Ga2In2Se3S (R3m): volume per atom as controlled by biaxial strain in the (0001) plane

The aim is to find the biaxial strain in the (0001) plane at which Ga2In2Se3S (R3m) has a volume per atom of 25.42 Å³ (tolerance 0.05 Å³). Calculations were run with PBE+D3(BJ) in VASP. The available settings are limited to -1.6, -0.8, 0, +0.8 and +1.6 %.

The first run, at +1.6 %, gives 26.46 Å³. The value so far is too high. Since stretching a crystal usually gives it more volume, the next run used 0 %, which gave 25.95 Å³. Drawing a straight line through the last two results puts the target near −1.66 %. At −1.6 %, the nearest setting available, the value is 25.40 Å³. The result falls within the tolerance, which completes the search.